Calculations with PBE in Quantum ESPRESSO are used to find the share of Si replaced by Sn at which the lattice parameter a of VCoSi (half-Heusler) comes to 5.620 Å, within 0.020 Å. The available runs cover 0, 25, 50, 75 and 100 % and nothing in between.

We start at 0 % and obtain 5.417 Å. With the first run at an extreme setting already falling short, the search can move in one direction only. It continues with 50 % and obtains 5.616 Å. This result falls inside the tolerance, and the search stops here.